Screening crystals of space group R3 for a target minimum direct gap

Problem: find a crystal among 8 crystals of space group R3 with a minimum direct gap of 1.20 eV, within 0.20 eV. Method: calculate the minimum direct gap with WC in SIESTA, candidate by candidate. These calculations use structures that had already been relaxed with r2SCAN.

The mean atomic mass of every candidate is already known and is listed below.

```
candidate   mean atomic mass (u)
LaLuScAlO6                    48
Y2GaInO6                      46
In5BN6                        56
ZnCdSiGeO6                    37
LuYScAlO6                     43
LuScAlInO6                    46
Ru4Si3Ge                      70
Al5BN6                        19
```

Earlier results for crystals of space group R3 show that those with a higher mean atomic mass mostly have a smaller minimum direct gap. This guides the choice.

The search starts with LuYScAlO6, which gives 4.40 eV.

This is too high, so the next candidate should have a higher mean atomic mass: In5BN6, with 56 u. It gives 0.22 eV.

A straight line through the last two results puts the target at a mean atomic mass of about 53 u. Among the remaining candidates, LaLuScAlO6 comes nearest, with 48 u, and gives 3.76 eV.

The search therefore ends without a match. Taken together, the results so far and the rule that guided the search place the mean atomic mass of the wanted crystal between 48 u and 56 u, yet none of the untried candidates falls in that range. The nearest value came from In5BN6, at 0.22 eV. This conclusion rests on three runs.